Which of 13 crystals that contain tellurium has a refractive index of 1.970, within 0.030? The refractive index is calculated with PBE in VASP 6.6.1, one candidate at a time.

Table: minimum direct gap of each candidate, from earlier calculations.

```
candidate             minimum direct gap (eV)
Mg4HgTe5 (Imm2)                         1.341
Mg4Te3Se (P3m1)                         1.948
Y2Te2Se (P-6m2)                         1.406
Cs2Te (antifluorite)                    2.223
Na2Te (antifluorite)                    2.038
MgPbTeSe (P3m1)                         1.854
K6ZnTe4 (P6_3mc)                        1.616
CdPbTeSe (Pmm2)                         1.332
Mg6TeSe5 (P3m1)                         1.566
Y2TeS2 (I4_1md)                         1.892
Mg4TeSe2S (P3m1)                        1.577
Mg4TeSe3 (P-43m)                        2.086
Ba2TeO (R-3m)                           1.552
```

Guide for the choice: in earlier results for crystals that contain tellurium, the refractive index was mostly lower where the minimum direct gap was larger. The first candidate is Mg4Te3Se, with a refractive index of 2.310. Since that is too high, Mg4TeSe3, with a larger minimum direct gap of 2.086 eV, is next. Result: 2.216. Too high, so next comes a crystal with a larger minimum direct gap: Cs2Te, at 2.223 eV. It gives 1.876. After three runs, the search ends without a match. The results so far and the search rule place the wanted minimum direct gap between 2.086 eV and 2.223 eV, but none of the untried candidates falls in that range. The closest result was that of Cs2Te, at 1.876.